The search covers 10 crystals that contain gallium. Target: an effective electron mass of 0.15 mₑ, tolerance 0.02 mₑ. Each candidate is calculated separately with r2SCAN+D3(BJ) in GPAW. The crystal structures were relaxed beforehand with a different method, PBEsol. Known band gaps of the candidates, from earlier calculations, are as follows.

```
candidate,structure,band gap (eV)
GaAgTe2,I-42d,0.8
Li2AlGaTe4,I-4,2.0
Ga2InAsP2,P3m1,1.1
GaBP2,P3m1,0.5
Al2Ga3In3As8,Pm,0.7
AlGaHgS4,I-4,2.4
Ga6SbAs3P2,Cm,0.7
Al3Ga3As4P2,Cm,1.7
LiGaTe2,I-42d,2.0
AlGa7As5P3,Cm,1.5
```

The choice of candidate follows a trend seen in earlier results for crystals that contain gallium. There, a larger band gap mostly comes with a larger effective electron mass.

Starting with Li2AlGaTe4, the calculated effective electron mass is 0.49 mₑ. To bring the value down, a crystal with a smaller band gap is taken: Al2Ga3In3As8, at 0.7 eV. Its result is 0.07 mₑ. By a linear estimate from the last two results, the target lies at a band gap near 0.9 eV. GaAgTe2, at 0.8 eV, is the closest remaining candidate and gives 0.08 mₑ. Since the value falls short of the target, AlGa7As5P3 is chosen next for its larger band gap of 1.5 eV. Result: 0.12 mₑ. The result is below the target, so the next candidate has a larger band gap: Al3Ga3As4P2, at 1.7 eV. It gives 0.19 mₑ. The band gap window set by the results and the search rule, 1.5 eV to 1.7 eV, contains no untried candidate, so the search ends without a match. The closest result was for AlGa7As5P3, which gave 0.12 mₑ.